## Finding a crystal with a given band gap among crystals of space group F-43m that contain hydrogen

The task is to find, among 11 crystals of space group F-43m that contain hydrogen, a crystal with a band gap of 1.536 eV. The tolerance is 0.060 eV. The calculations use PBE in SIESTA, one candidate at a time. Earlier calculations give the mean nearest-neighbour distance of each candidate. The table lists them.

| candidate | mean nearest-neighbour distance (Å) |
|---|---|
| CaMgFeH6 | 1.761 |
| BaCdFeH6 | 1.827 |
| MgFePbH6 | 1.797 |
| SrMgFeH6 | 1.791 |
| BaCaFeH6 | 1.853 |
| BaZnFeH6 | 1.814 |
| BaSrFeH6 | 1.872 |
| BaAlCuH6 | 1.947 |
| BaMgFeH6 | 1.827 |
| BaGaCuH6 | 1.958 |
| BaInCuH6 | 1.945 |

We use a rule from earlier results for crystals of space group F-43m that contain hydrogen. In these crystals, the band gap mostly falls as the mean nearest-neighbour distance rises. So a larger mean nearest-neighbour distance points to a smaller band gap.

1. We start with BaSrFeH6. The calculation gives 1.098 eV.
2. The value is too low. We therefore choose a crystal with a smaller mean nearest-neighbour distance. That crystal is BaCdFeH6, with 1.827 Å. It gives 1.532 eV.

This crystal meets the target within the tolerance. No further candidates are needed.